Problem: which of 11 cadmium-doped crystals has a substitution energy of 6.73 eV within 0.20 eV? The substitution energy is calculated one candidate at a time with SevenNet-0 in SevenNet 0.13.0. Earlier calculations give the following values of distance to the site's neighbours for the candidates.

| candidate | crystal structure | defect | mean distance to neighbours (Å) |
|---|---|---|---|
| ZnS | R3m | Cd-doped, cell of 30 atoms | 2.53 |
| Al4CuRu | R-3m | Cd-doped, cell of 24 atoms | 2.65 |
| AgSe | zinc blende | Cd-doped, cell of 32 atoms | 2.69 |
| Ca3InO | Pm-3m | Cd-doped, cell of 35 atoms | 2.85 |
| GaAl3As4 | P-3m1 | Cd-doped, cell of 32 atoms | 2.82 |
| TaNbAl2O8 | Cm | Cd-doped, cell of 36 atoms | 2.23 |
| InCuTeS | R3m | Cd-doped, cell of 28 atoms | 2.79 |
| YInN2 | Imm2 | Cd-doped, cell of 32 atoms | 2.48 |
| LiMg7 | P-6m2 | Cd-doped, +0.5% biaxial strain in the (0001) plane, cell of 24 atoms | 3.15 |
| FeBi2 | I4/mcm | Cd-doped, cell of 24 atoms | 3.33 |
| TiZnO3 | R3c | Cd-doped, cell of 40 atoms | 2.31 |

Rule from earlier results, limited to cadmium-doped crystals: a larger distance to the site's neighbours mostly goes with a lower substitution energy. This rule guides the choice.

The first run, on Cd-doped AgSe, yields −1.63 eV. Since the value lies below the target, Cd-doped TaNbAl2O8 is chosen for its smaller distance to the site's neighbours of 2.23 Å. It yields 6.84 eV. Cd-doped TaNbAl2O8 meets the target with 6.84 eV.